Here is how I looked for the thickness of a film with (11-20) faces that brings the surface energy of SrHfB2C2 (P-3m1) to 1.07 J/m², within 0.01 J/m². All runs used r2SCAN in VASP. Runs are possible at 4.4, 5.9, 7.4 and 8.9 Å and at no setting in between.

The first run, at 7.4 Å, gave 1.02 J/m². It came out too low. To find out which way to go, I ran 8.9 Å as well and got 0.94 J/m². That went the wrong way, so I tried 5.9 Å, on the other side. It gave 1.07 J/m². Since that falls inside the tolerance, no further runs were needed. In total it took three runs.